### Screening crystals with the fcc structure for a given Drude plasma energy

This section searches 10 crystals with the fcc structure for one with a Drude plasma energy of 4.2 eV within 0.3 eV. Each candidate's Drude plasma energy is calculated in turn with WC, using Elk. Structural relaxation was carried out separately, with PBEsol, before the present calculations were run.

Earlier calculations give the following values of Fermi velocity for the candidates.

```json
[
  {"candidate": "Ir", "mean Fermi velocity (×10⁵ m/s)": 7.9},
  {"candidate": "Ca", "mean Fermi velocity (×10⁵ m/s)": 3.5},
  {"candidate": "Al", "mean Fermi velocity (×10⁵ m/s)": 14.3},
  {"candidate": "Pd", "mean Fermi velocity (×10⁵ m/s)": 3.0},
  {"candidate": "Au", "mean Fermi velocity (×10⁵ m/s)": 13.4},
  {"candidate": "Ag", "mean Fermi velocity (×10⁵ m/s)": 14.2},
  {"candidate": "Ba", "mean Fermi velocity (×10⁵ m/s)": 3.2},
  {"candidate": "Rh", "mean Fermi velocity (×10⁵ m/s)": 6.2},
  {"candidate": "Pt", "mean Fermi velocity (×10⁵ m/s)": 4.4},
  {"candidate": "Cu", "mean Fermi velocity (×10⁵ m/s)": 10.9}
]
```

The choice is guided by earlier results for crystals with the fcc structure, in which a higher Fermi velocity usually accompanies a higher Drude plasma energy.

A first calculation, for Pt, returns 8.9 eV. This is too high, so a crystal with a lower Fermi velocity comes next: Ba, whose Fermi velocity is 3.2 ×10⁵ m/s. It gives 2.9 eV. A straight line through the two most recent results gives an estimated Fermi velocity of 3.5 ×10⁵ m/s for the target. Ca, whose Fermi velocity of 3.5 ×10⁵ m/s is the nearest available, gives 4.1 eV. This crystal is therefore the one being looked for.